Using PBE in the unnamed plane-wave code, we calculate the ionisation energy of 11 films that contain tellurium one by one until a value of 5.414 eV, within 0.040 eV, is found.

The following table gives the mean nearest-neighbour distance for each candidate. All values come from earlier calculations.

| candidate | crystal structure | film | mean nearest-neighbour distance (Å) |
|---|---|---|---|
| Cd2Hg2Te3Se(11-20) | R3m | 4.6 Å | 2.73 |
| Zn3Cd3TeSe3S2(10-10) | P31m | 18.9 Å | 2.46 |
| AuGe2SbTe5(11-20) | P3m1 | 6.5 Å | 2.73 |
| ZnCdHgTe3(010) | Imm2 | 9.2 Å | 2.73 |
| BeCdTeSe(11-20) | P3m1 | 6.2 Å | 2.35 |
| MgHgTeSe(11-20) | R3m | 11.2 Å | 2.67 |
| Pb6Te2SeS3(100) | C2/m | 19.8 Å | 2.94 |
| Ge2BiSbTe5(010) | Cm | 12.3 Å | 2.82 |
| Zn2Hg2TeSe2S(11-20) | R3m | 10.7 Å | 2.49 |
| ZnCdTe2(11-20) | P3m1 | 9.0 Å | 2.70 |
| Zn4Te2SeS(010) | Cm | 4.2 Å | 2.39 |

Among films that contain tellurium, a larger mean nearest-neighbour distance mostly goes with a lower ionisation energy, as earlier results show. This tells us which candidates to try first. The first candidate is ZnCdHgTe3(010). Its ionisation energy is 5.118 eV. Since the value is too low, we choose MgHgTeSe(11-20), which has a smaller mean nearest-neighbour distance of 2.67 Å. The calculation yields 5.310 eV. Too low. Following the rule of thumb, we move to a smaller mean nearest-neighbour distance and calculate Zn2Hg2TeSe2S(11-20) (2.49 Å), which gives 5.410 eV. This is close enough to the target of 5.414 eV, so this is the crystal we set out to find.